At which biaxial strain in the (110) plane does the mean nearest-neighbour distance of BaB6 (Pm-3m) equal 1.917 Å, within 0.003 Å? PBEsol calculations in VASP are used to answer this. Runs are available at -3.6, -2.4, -1.2 and 0 % and at no intermediate or further settings.

At -3.6 %, the first calculation gives 1.881 Å.

The result so far is too low. Since stretching a crystal usually moves its atoms apart, the next run used -1.2 %, which gave 1.915 Å. Since this is close enough to 1.917 Å, the search is complete.